Question: which of 11 crystals of space group P-3m1 has a minimum optical phonon frequency of 61.7 cm⁻¹, within 4.0 cm⁻¹? Minimum optical phonon frequency was calculated one candidate at a time with PET-MAD-S 1.6 in UPET. The table lists the bulk modulus for each candidate, from previous calculations.

```
candidate	bulk modulus (GPa)
CuAuGe2	103
CsTlCl2	17
Nb4Ru2CN	231
AlAuSn2	70
CaBe2N2	158
Rb2LiRhBr6	13
V3WP4	188
Zr4Al2CN	124
SrHfCl2	45
Lu2ScGa9	73
TiNb2C3	240
```

Previous results for crystals of space group P-3m1 say that a higher bulk modulus mostly means a higher minimum optical phonon frequency, at least within this group. The search relies on that.

1. Rb2LiRhBr6 first: 23.7 cm⁻¹.
2. That is below target. Next is AlAuSn2, with a higher bulk modulus of 70 GPa. Result: 80.4 cm⁻¹.
3. Fitting a line through the last two results gives a bulk modulus of roughly 51 GPa. Of the remaining crystals, SrHfCl2 comes closest with 45 GPa, and gives 61.5 cm⁻¹.

This crystal meets the target within the tolerance. Total: three runs.